Exercise: which of 14 silicon-doped crystals has a maximum gap near the Fermi level of 2.090 eV, within 0.090 eV? The maximum gap near the Fermi level is calculated with PBEsol in GPAW, one candidate at a time.

Start from distance to the site's neighbours, known for each candidate from earlier calculations.

\begin{tabular}{lrrr}
\hline
candidate & crystal structure & defect & mean distance to neighbours (Å) \\
\hline
HfO2 & P2\_1/c & Si-doped, cell of 24 atoms & 2.0298 \\
Ga3AlAs4 & P3m1 & Si-doped, cell of 32 atoms & 2.4039 \\
Al2In2AsP3 & Pm & Si-doped, cell of 32 atoms & 2.4777 \\
B12AsP & R3m & Si-doped, cell of 56 atoms & 2.0152 \\
Al2BP3 & P3m1 & Si-doped, cell of 24 atoms & 2.2400 \\
B6As & R-3m & Si-doped, cell of 28 atoms & 1.9909 \\
AlAgAs2P2 & C2 & Si-doped, cell of 24 atoms & 2.3804 \\
GaSb & zinc blende & Si-doped, cell of 32 atoms & 2.4270 \\
AlBP2 & – & Si-doped, sheet, cell of 32 atoms & 2.1558 \\
GaAs & zinc blende & Si-doped, cell of 32 atoms & 2.4097 \\
Li3BS3 & Pnma & Si-doped, cell of 28 atoms & 2.1331 \\
Ge3N4 & P6\_3/m & Si-doped, cell of 28 atoms & 1.7562 \\
GaAlAs2 & P3m1 & Si-doped, −0.8\% biaxial strain in the (0001) plane, cell of 36 atoms & 2.3960 \\
GaCuS2 & I-42d & Si-doped, cell of 32 atoms & 2.2864 \\
\hline
\end{tabular}

For silicon-doped crystals, earlier results show that those with a larger distance to the site's neighbours mostly have a smaller maximum gap near the Fermi level, so the choice follows distance to the site's neighbours.

We start with Si-doped Ge3N4: 2.184 eV. The result is above the target, so we move to a larger distance to the site's neighbours and take Si-doped B12AsP, at 2.0152 Å. Result: 2.075 eV. This is the crystal sought, found after two runs.